### Locating the biaxial strain in the (0001) plane at which Zn2AlGa3O8 (R-3m) attains a prescribed minimum direct gap

This section follows a search for the biaxial strain in the (0001) plane that gives Zn2AlGa3O8 (R-3m) a minimum direct gap of 2.677 eV, within 0.020 eV, the minimum direct gap being calculated with PBEsol in Quantum ESPRESSO. Only the settings -0.75, 0, +0.75 and +1.5 % are open to calculation, which means that the value in question has to be located within this fixed set.

At 0 %, the starting point, the result is 2.946 eV. As the result is too high and one run is not enough to tell the direction, we try +1.5 % next, which gives 2.687 eV. With this value inside the tolerance, the search comes to an end.